Which of 12 crystals that contain magnesium has a minimum direct gap of 1.792 eV, to within 0.100 eV? We calculate the minimum direct gap for one candidate at a time, using WC in FLEUR. Before these calculations, the crystal structures were relaxed with a different method, PBE. The following table gives the mean atomic mass of each candidate. These values are already known.

```
candidate          mean atomic mass (u)
SrMg2Sb2 (P-3m1)                   76.0
MgCdTe2 (R3m)                      98.0
Mg2ZnO3 (C2/m)                     27.0
MgTe (NiAs type)                   76.0
MgSiSb2 (I-42d)                    74.0
MgTe (rock salt)                   76.0
MgO (rock salt)                    20.2
Mg2AsI (R3m)                       62.6
MgZnSeS (Pmm2)                     50.2
MgAl2S4 (spinel)                   29.5
MgGa4CdO8 (F-43m)                  38.8
Mg2ZnO3 (Immm)                     27.0
```

Earlier results for crystals that contain magnesium show that those with a higher mean atomic mass mostly have a smaller minimum direct gap. We use this to guide our choice.

Our first calculation is for Mg2ZnO3 (C2/m), and it gives 3.139 eV. The result is above the target, so the next candidate should have a higher mean atomic mass. We choose Mg2AsI, with 62.6 u, and get 0.638 eV. Using a linear estimate from the last two results, the target should lie at a mean atomic mass of about 46.2 u. The nearest candidate left is MgZnSeS, at 50.2 u, which gives 1.822 eV. That is close enough to the target of 1.792 eV, so the search ends with this crystal.